A survey of crystals that contain oxygen for a prescribed elastic constant C44

The search covers 11 crystals that contain oxygen, of which one with an elastic constant C44 of 51 GPa, to within 4 GPa, is required. Each candidate is calculated individually with MACE-MPA-0 in MACE. The table below lists the volume per atom of each candidate, taken from earlier calculations.

```
candidate,structure,volume per atom (Å³)
CaHfAl2O6,P4/mmm,9.98
ZnCu2SiO4,P-3m1,10.88
HfSiGeSnO8,I-4m2,11.42
Sr3PbO,Pm-3m,27.96
K2NbBiO6,R3,16.90
HfNb2O6,P-3m1,10.76
VBO3,R-3c,9.36
SrNbCrPbO6,F-43m,13.08
HfSnO3,cubic perovskite,14.21
Al3BiO6,R3,10.32
HfTiN2O,I4mm,15.93
```

In earlier results for crystals that contain oxygen, the volume per atom and the elastic constant C44 mostly move in opposite directions, those with a larger volume per atom having a lower elastic constant C44. This serves as a guide to the choice. HfTiN2O is calculated first and gives 23 GPa. Being too low, this value points to a crystal with a smaller volume per atom. HfSiGeSnO8, with 11.42 Å³, is calculated next and gives 61 GPa. A linear estimate from the last two results suggests a volume per atom of roughly 12.61 Å³. Among the candidates left, SrNbCrPbO6 (13.08 Å³) is nearest, and its calculation yields 81 GPa. The outcome for SrNbCrPbO6 runs against the guiding tendency and takes the value further from the target. The volume per atom is therefore an imperfect guide, and the search goes on. Being too high, this value points to a crystal with a larger volume per atom. HfSnO3, with 14.21 Å³, is calculated next and gives 53 GPa. This crystal is therefore the one sought, and the search ends.